The study searches 9 crystals with the rock-salt structure for one with a band gap of 8.11 eV, within 0.20 eV. We compute the band gap for one candidate after another, using G0W0@PBE in VASP. We take the crystal structures as relaxed with r2SCAN and do not relax them again.

The table lists the mean atomic mass of each candidate, which is already known.

```
candidate  mean atomic mass (u)
MgSe                      51.64
KCl                       37.27
PbS                      119.63
SrO                       51.81
SrSe                      83.30
HfN                       96.25
BaSe                     108.15
CaSe                      59.52
YS                        60.48
```

The choice follows a trend in earlier results for crystals with the rock-salt structure: a higher mean atomic mass usually comes with a smaller band gap. The search starts with MgSe and yields 2.89 eV. The result falls short of the target. We therefore pick KCl, whose mean atomic mass is lower at 37.27 u, and obtain 7.99 eV. That matches the target of 8.11 eV, and the search stops after two runs.